**Screening crystals that contain aluminium for a given minimum direct gap**

The search looks among 9 crystals that contain aluminium for one with a minimum direct gap of 1.167 eV, within 0.200 eV. Each candidate is calculated in turn with LAK in VASP 6.6.1. The calculations used structures relaxed beforehand with PBEsol.

Each candidate's mean atomic mass is known beforehand, as listed below.

| candidate | structure | mean atomic mass (u) |
|---|---|---|
| Al2InP3 | I-4m2 | 43.6 |
| Sc2AlGaO6 | Cm | 28.3 |
| ScAlMgO4 | R3m | 22.9 |
| Al2Ga4SbP5 | Pm | 50.8 |
| Al7GaN8 | P3m1 | 23.2 |
| Al2O3 | R-3c | 20.4 |
| Sc3AlGa2N6 | Cm | 32.1 |
| AlIn2Sb3 | Imm2 | 103.7 |
| AlCuCl4 | Cmmm | 38.7 |

In crystals that contain aluminium, the mean atomic mass and the minimum direct gap mostly move in opposite directions, as earlier results show. Those with a higher mean atomic mass thus tend to have a smaller minimum direct gap. This guided the search.

The first candidate is Sc3AlGa2N6. Its minimum direct gap is 3.531 eV.

The result is too high. The next crystal, Al2Ga4SbP5, has a higher mean atomic mass of 50.8 u. It yields 1.269 eV.

This is the crystal that was looked for. No further crystals were checked.